There are 9 crystals of space group I-42m that contain tellurium to choose from. We want one with a density of 4.32 g/cm³, give or take 0.03 g/cm³. We calculate one candidate at a time with PET-OMat-S in UPET 0.3.1.

We already know the mean atomic mass for all candidates. The table shows these values.

| candidate | mean atomic mass (u) |
|---|---|
| In2HgTe4 | 134.4 |
| CdCu2PbTe4 | 119.6 |
| ZnCu2PbTe4 | 113.8 |
| ZnCu2SiTe4 | 91.4 |
| CdCu2GeTe4 | 102.8 |
| CdCu2SnTe4 | 108.6 |
| Mg2AlCuTe4 | 81.2 |
| Cu3SbTe4 | 102.8 |
| CdCu2SiTe4 | 97.2 |

Among crystals of space group I-42m that contain tellurium, a higher mean atomic mass mostly goes with a higher density. This is known from earlier results. It guided my choice.

1. For In2HgTe4, the first candidate, we get 6.01 g/cm³.
2. Since the result is too high, we look for a lower mean atomic mass. ZnCu2SiTe4 has 91.4 u. Its result is 5.57 g/cm³.
3. This is too high. So we pick a crystal with a lower mean atomic mass: Mg2AlCuTe4, with 81.2 u. It gives 4.33 g/cm³.

It meets the target within the tolerance. The search needed three runs to find this crystal.